For Ge (diamond), the strain along [110] under uniaxial stress that gives a transverse strain of 0.224 %, within 0.020 %, is sought with PBEsol calculations in GPAW. Runs can be made at -1, -0.5, +0.5 and +1 % and at no other settings.

The first run, at +1 %, gives -0.211 %. Because a crystal that is stretched in one direction usually shrinks across it, a value that is too low points to +0.5 %. That setting gives -0.104 %. On a straight line through the last two points, the target lies at about -1.03 %. A run at the nearest setting, -1 %, gives 0.211 %. That is close enough to 0.224 %, within tolerance, so no further run is made.

Table of runs, in order of execution:

| strain (%) | transverse strain (%) |
|---|---|
| 1 | -0.211 |
| 0.5 | -0.104 |
| -1 | 0.211 |